The task is to find a crystal with a linear thermal expansion coefficient at 300 K of 21.7 ×10⁻⁶/K, within 0.8 ×10⁻⁶/K, among 10 crystals that contain magnesium. The linear thermal expansion coefficient at 300 K of each candidate is computed separately with PET-OMAD-S in UPET.

From earlier calculations, the candidates have the following formation energy:

```
candidate  structure  formation energy (eV/atom)
MgCdSe2         R-3m                     −0.8465
MgCd2S3         Imm2                     −0.8957
Mg4TlAg3       Im-3m                     −0.1683
MgZnSe2         P3m1                     −0.9244
MgTl       CsCl type                     −0.0862
MgZn3Se4       P-43m                     −0.7963
MgH2          rutile                     −0.2086
Mg6BiSb3          Cm                     −0.3462
Mg4AgAu3       Im-3m                     −0.5112
Mg6SbAs3          Cm                     −0.5385
```

Earlier results for crystals that contain magnesium show that those with a higher formation energy mostly have a larger linear thermal expansion coefficient at 300 K. This guides the choice of the next candidate. The first run concerns Mg6BiSb3 and gives 22.9 ×10⁻⁶/K. The result exceeds the target. We therefore choose Mg4AgAu3, whose formation energy is lower (−0.5112 eV/atom), and obtain 21.4 ×10⁻⁶/K. Since this agrees with the target 21.7 ×10⁻⁶/K, the crystal sought has been found.